The task is to pick from 14 films with (11-20) faces that contain silicon the one whose electron affinity comes within 0.1 eV of 3.4 eV. Calculations with PBEsol in VASP are run for one candidate at a time.

From earlier calculations we have the band gap for each candidate. These values are shown below.

| candidate | crystal structure | film | band gap (eV) |
|---|---|---|---|
| MgSiN2(11-20) | P3m1 | 10.8 Å | 1.642 |
| SiC(11-20) | wurtzite | 12.3 Å, H-capped | 2.497 |
| Si2Sn(11-20) | P3m1 | 4.1 Å, H-capped | 1.956 |
| GeSiC2(11-20) | R3m | 6.3 Å, H-capped | 2.458 |
| Si(11-20) | P6_3/mmc | 3.8 Å, H-capped | 2.986 |
| Si5Ge4C(11-20) | R3m | 3.8 Å | 0.571 |
| ZnSiO3(11-20) | R3m | 6.3 Å | 2.743 |
| Si3GeSn2C4(11-20) | R3m | 3.4 Å | 0.769 |
| Si3PbC4(11-20) | P3m1 | 6.5 Å | 0.410 |
| TiSiC2(11-20) | P3m1 | 8.1 Å | 0.982 |
| SiC2(11-20) | P-3m1 | 4.4 Å | 0.158 |
| CaLi4MgSi2(11-20) | R3m | 11.2 Å | 0.209 |
| Si5Ge(11-20) | P3m1 | 3.9 Å, H-capped | 2.038 |
| Cd2Si2SbP3(11-20) | – | 8 Å, Sb at the surface | 0.396 |

Earlier results for films with (11-20) faces that contain silicon show that band gap and electron affinity mostly move in opposite directions, so that a larger band gap tends to go with a smaller value of electron affinity. We use this to guide the choice among the candidates. First we calculate Si5Ge4C(11-20) and obtain an electron affinity of 4.5 eV. This is too high, so we turn to a crystal with a larger band gap: Si5Ge(11-20), whose band gap is 2.038 eV. It gives 3.0 eV. If the last two results are joined by a straight line, the target falls at a band gap of about 1.647 eV. The remaining candidate closest to this is MgSiN2(11-20), with 1.642 eV, and we find 2.9 eV. The result for MgSiN2(11-20) moved away from the target, against the rule of thumb, so the band gap is not all that counts. We continue the search. Since the result is too low, we choose TiSiC2(11-20), whose band gap of 0.982 eV is smaller. The calculation gives 3.4 eV. With this result the search ends, since the crystal matches the target of 3.4 eV.